Finding a suitable density among crystals that contain arsenic

The aim is to find, among 8 crystals that contain arsenic, a crystal with a density of 6.43 g/cm³, allowing 0.10 g/cm³. Calculations with PBE in VASP are done for one candidate after another. Each candidate's mean atomic mass, known beforehand, appears in the table below.

```
candidate            mean atomic mass (u)
BAs (wurtzite)                      42.87
AsF (zinc blende)                   46.96
Be3As2 (P-3m1)                      35.38
B2As3 (Cmc2_1)                      49.28
Tl3As2 (R-3c)                      152.60
Ga2AsSe4 (P6/mmm)                   75.75
Sc3Ga2As (P6_3/mmc)                 58.21
Hf2As3 (Pm-3m)                     116.35
```

For crystals that contain arsenic, earlier results indicate that the density is mostly higher where the mean atomic mass is higher. This relation helps in choosing which candidate to try. The search starts with AsF, whose density is found to be 3.96 g/cm³. Being below the target, this result leads us to Tl3As2, which has a higher mean atomic mass of 152.60 u. The calculation returns 8.09 g/cm³. A straight line through the last two results puts the target at a mean atomic mass of about 110.14 u. Among the remaining candidates, Hf2As3 comes nearest, at 116.35 u, and it gives 7.58 g/cm³. This is too high, so a crystal with a lower mean atomic mass is chosen next: Ga2AsSe4, with a mean atomic mass of 75.75 u. It gives 5.48 g/cm³. Taken together, the results so far and the rule that guided the search place the wanted crystal at a mean atomic mass between 75.75 u and 116.35 u. None of the untried candidates falls in that range, so the search ends here without a match. The closest result came from Ga2AsSe4, with 5.48 g/cm³.